The search concerned ZrTiS4 (Cmmm): at which share of S replaced by Se would its lattice parameter c be 3.70 Å, within 0.01 Å? It was carried out with MACE-MPA-0 in MACE. No settings other than 0, 25, 50, 75 and 100 % could be used for the runs.

At 0 %, the first calculation yielded 3.56 Å. A value that was too low came from the first run, which had used the outermost setting. This left settings on a single side, and the run with 25 % that came next gave 3.60 Å. The change had been in the right direction but too small. A run further on, at 50 %, gave 3.62 Å. The value had moved the right way but not far enough. The next run was made further along, at 75 %, and gave 3.67 Å. The last two runs, joined by a straight line, pointed to about 90 %. The next run was therefore made at 100 %, the nearest setting available, and gave 3.70 Å. The result was therefore close enough to the target of 3.70 Å, and no further runs were made.